How the biaxial strain in the (001) plane can be chosen to give Hf2Cu (I4/mmm) a set density

Our aim is to find the biaxial strain in the (001) plane at which Hf2Cu (I4/mmm) has a density of 12.849 g/cm³, within 0.020 g/cm³. To this end we carry out a series of PBEsol calculations in VASP 6.6.1. The only settings at which we can run the calculation are -1.6, -0.8, 0, +0.8 and +1.6 %.

The search opens with a run at 0 %, which gives 12.918 g/cm³. So far the result is too high. Physics tells us that stretching a crystal usually lowers its density, and following that hint we move to +0.8 %, where the value comes out at 12.835 g/cm³. Since this is within the tolerance of the target, the search ends at this point.